We have 9 crystals that contain sodium and want the one whose effective hole mass is 0.62 mₑ, give or take 0.05 mₑ. Using PBE+D4 in CP2K 2026.2, we compute the effective hole mass candidate by candidate. The crystal structures had been relaxed beforehand, using PBEsol.

From earlier calculations we already know the band gap of each candidate:

```
candidate    structure  band gap (eV)
NaAgCl2           Amm2          1.658
Na7LiO4           C2/m          1.351
Na3As2PBr2        Fmm2          0.654
Na3As2PI2         Fmm2          1.108
KNaH2O2             Pm          2.941
NaCuCl2           Amm2          0.565
NaLiSe2       P6_3/mmc          0.329
RbNaLi2O2       Pmn2_1          1.696
NaCu3Ag2Cl6       P31m          0.545
```

For crystals that contain sodium, earlier results suggest a simple rule: a larger band gap mostly means a larger effective hole mass. We follow it here.

First up is NaCuCl2, with an effective hole mass of 1.81 mₑ. Above the target, so we choose NaLiSe2, whose band gap of 0.329 eV is smaller, and obtain 0.65 mₑ. This is the crystal we were looking for, found after two runs.